We wanted to find the biaxial strain in the (100) plane at which the mean nearest-neighbour distance of SiGe (Pmma) came to 2.364 Å, within 0.002 Å, and answered this with rSCAN calculations in VASP 6.6.1. Runs could be carried out only at -3, -2, -1 and 0 %, so the search was restricted to these settings.

The first run, at 0 %, gave 2.387 Å. At this stage the value was too high. It is known that stretching a crystal usually moves its atoms apart. The search therefore continued with −1 %, and the result was 2.375 Å. From the last two runs, a linear estimate put the target at about −1.9 %. The nearest setting we could use was −2 %. It gave 2.364 Å. This was within the tolerance of the target, and the search ended after three runs.